**Search for a given volume per atom among crystals of three elements**

The target is a volume per atom of 28.0 Å³, within 0.9 Å³, among 13 crystals of three elements. Each candidate is calculated in turn with PBE, using VASP 6.6.1.

The table lists the candidates with their known mean atomic masses.

```
candidate	mean atomic mass (u)
NdBi2S3 (P6mm)	109.73
BeNi3C (Pm-3m)	39.42
GeSn3P (P4/mmm)	91.95
TaOF (P4/mmm)	71.98
ScTiTe3 (P4/mmm)	95.12
Pb3Te2Se (P1)	159.30
LiSi3N2 (P-6m2)	19.87
Zr2NbC2 (P6/mmm)	59.88
GaSi2S2 (P-3m1)	38.00
SbTe2O3 (I4/mmm)	70.83
CaMg3S4 (I4/mmm)	30.15
Ta2Bi2O (P4/mmm)	159.17
Ca3HfI (Pm-3m)	85.12
```

Earlier results for crystals of three elements show that those with a higher mean atomic mass mostly have a larger volume per atom. This guides the choice among the candidates.

Starting with GeSn3P gives 25.3 Å³.

The value is below the target. A candidate with a higher mean atomic mass, NdBi2S3 at 109.73 u, gives 26.7 Å³.

Since the result falls short of the target, Ta2Bi2O follows, its mean atomic mass being higher at 159.17 u. The result is 27.8 Å³.

With this result, the crystal sought has been found, and the search stops after three runs.